**Looking for a target Debye temperature among crystals of space group Fm-3m**

So we have 8 crystals of space group Fm-3m to pick from. Target Debye temperature: 365.79 K, tolerance 10.00 K. Calculations are PBEsol in VASP 6.6.1, one crystal at a time. We already know the volume per atom of each candidate from earlier calculations. Here they are.

| candidate | volume per atom (Å³) |
|---|---|
| Rb2WCl6 | 26.485 |
| K2PtCl6 | 25.442 |
| Ba2ZnTeO6 | 13.495 |
| Sr2NiMoO6 | 11.926 |
| Nb3Ag | 17.332 |
| Cs2CdPbH6 | 16.991 |
| Rb2PtH6 | 16.613 |
| Fe3W | 11.959 |

Earlier results for crystals of space group Fm-3m show a pattern. Those with a larger volume per atom mostly have a lower Debye temperature. We use that to pick the next candidate.

1. First candidate: Sr2NiMoO6. Result: 525.08 K.
2. That's above the target. We go for a larger volume per atom: Nb3Ag, with 17.332 Å³. Result: 261.60 K.
3. Put a straight line through the last two results. It puts the target at a volume per atom of about 15.194 Å³. Of those left, Rb2PtH6 comes closest, at 16.613 Å³. It gives 175.73 K.
4. The rule of thumb didn't hold for Rb2PtH6. Its result is further from the target. The volume per atom alone doesn't decide it. We carry on. Since the value is too low, the search moves to a smaller volume per atom and takes Fe3W (11.959 Å³), which yields 372.25 K.

That is close enough to 365.79 K. We are done after four runs.